The question was which of 9 crystals that contain cadmium had a density of 4.7 g/cm³, within 0.1 g/cm³. I calculated the density for one candidate at a time with PBEsol in VASP.

I already had the mean atomic mass for all candidates:

```
candidate        structure  mean atomic mass (u)
BaCdSi2               Amm2                  76.5
ZnCdSn2As4             I-4                  89.4
Al2Cd4AgIr             R3m                 100.5
Cd4SnSe3S2            R-3m                  86.9
In2CdSnAs4           I-42m                  95.1
CdPb3Se4              C2/m                 131.2
Cd2Si2AsP3              C2                  56.1
Mg5Cd2Hg3TeSeS8         Pm                  70.6
Cd4TeSeS2               Pm                  90.0
```

Among crystals that contain cadmium, earlier results showed mean atomic mass and density mostly rising together: a higher mean atomic mass usually meant a higher density. This guided the choice.

First I calculated BaCdSi2. Its density was 5.0 g/cm³. That was too high, so I took a crystal with a lower mean atomic mass next: Mg5Cd2Hg3TeSeS8, with a mean atomic mass of 70.6 u. It gave 4.7 g/cm³. With this crystal inside the tolerance, the search was complete after two runs.